## Tuning the minimum direct gap of Sc2GaInCd2O8 (C2/m) by biaxial strain in the (010) plane

The question is at which biaxial strain in the (010) plane the minimum direct gap of Sc2GaInCd2O8 (C2/m) reaches 1.85 eV, within 0.01 eV. I answer it with PBE calculations in VASP 6.6.1. Only the following settings can be run: -3, -2, -1 and 0 %.

At -1 % the result is 1.88 eV.

That is too high, and one run does not tell me which direction to go, so I tried -2 % next. It gives 1.85 eV.

That is within tolerance, so I stopped there.